We search 9 crystals that contain sulfur for a band gap of 1.6 eV, within 0.1 eV. Each candidate needs its own calculation. These use r2SCAN+D4 in VASP 6.6.1. These calculations start from structures relaxed with PBEsol.

For all candidates, the mean atomic mass is known in advance. It is listed below.

```
candidate  structure  mean atomic mass (u)
Ga2SeS2           Cc                 56.51
Zn5SeS4          R3m                 53.41
Li3SbS3          R3c                 34.11
InS             Pnnm                 73.44
AgBiS2          R-3m                 95.24
Hg4TeS3        I-42m                128.27
AlInS3           R32                 47.60
Hg4TeS3        P-4m2                128.27
Na6LiCuS4       C2/m                 28.06
```

We know something about crystals that contain sulfur from earlier results. When their mean atomic mass rises, their band gap mostly falls. So a candidate with a higher mean atomic mass likely has a smaller band gap.

The first candidate is Na6LiCuS4. Its band gap comes out as 2.6 eV. Too high. We move to a higher mean atomic mass and choose InS (73.44 u). The result is 1.3 eV. The last two results give a linear estimate. The target should lie at a mean atomic mass of about 62.97 u. Among those left, Ga2SeS2 is closest at 56.51 u. It yields 1.6 eV. The tolerance is met. We have found the crystal we were looking for.